**Which of the crystals that contain lead has the wanted band gap**

Goal: among 11 crystals that contain lead, one with a band gap of 2.4 eV, within 0.1 eV. The band gap is calculated per candidate with r2SCAN+D4 in the unnamed code. Below, the candidates are listed with their known mean atomic mass.

| candidate | structure | mean atomic mass (u) |
|---|---|---|
| PbF2 | Pnma | 81.73 |
| PbZrO3 | Amm2 | 69.28 |
| PbZrO3 | Pm-3m | 69.28 |
| PbS | Cmcm | 119.63 |
| PbI2 | R-3m | 153.67 |
| PbS | Pnma | 119.63 |
| PbF2 | fluorite | 81.73 |
| CsPbI3 | cubic perovskite | 144.16 |
| PbS | rock salt | 119.63 |
| PbSe | Cmcm | 143.09 |
| CsPbCl3 | cubic perovskite | 89.29 |

Within crystals that contain lead, earlier results show that the band gap is mostly smaller when the mean atomic mass is higher. Candidates are chosen with this in mind.

The first candidate is PbZrO3 (Pm-3m). Its band gap comes out as 2.9 eV. Since the value is above the target, the next choice is PbF2 (Pnma), whose mean atomic mass is higher at 81.73 u. The result is 4.8 eV. The rule of thumb fails for PbF2 (Pnma), whose result moved away from the target. Since the mean atomic mass is not the only factor, we keep searching. Since the value is above the target, the next choice is PbSe, whose mean atomic mass is higher at 143.09 u. The result is 1.2 eV. This is too low, so the next candidate has a lower mean atomic mass: PbS (Cmcm), with 119.63 u. It gives 1.4 eV. The result falls short of the target. We pick a crystal with a lower mean atomic mass, CsPbCl3 at 89.29 u, and obtain 2.4 eV. This crystal is the one that was looked for, and the search ends.